The task: among 8 crystals that contain silicon, find one whose minimum direct gap is 0.90 eV, within 0.10 eV. We run PBEsol in VASP for one crystal at a time. Before these calculations, the structures had been relaxed with PBE.

For each candidate we already know the mean atomic mass. The table lists it.

| candidate | structure | mean atomic mass (u) |
|---|---|---|
| Na2SiO3 | Cmc2_1 | 20.34 |
| ZnCdSiO4 | Pmma | 38.55 |
| HgSiO3 | C2/m | 55.33 |
| Cd2SiO4 | Pbam | 45.27 |
| SiAs2O5 | Cmc2_1 | 32.24 |
| HfSi5C6 | P3m1 | 32.58 |
| Si13Ge3 | Pm | 36.44 |
| Si2SnC3 | Cm | 35.15 |

Earlier results for crystals that contain silicon link the two properties the opposite way: a higher mean atomic mass mostly comes with a smaller minimum direct gap. This holds for crystals that contain silicon, and we use it to guide the choice.

1. First up is Na2SiO3, with a minimum direct gap of 4.05 eV.
2. That is too high. So next we pick a crystal with a higher mean atomic mass: Cd2SiO4, at 45.27 u. It gives 0.86 eV.

This is the crystal we were looking for.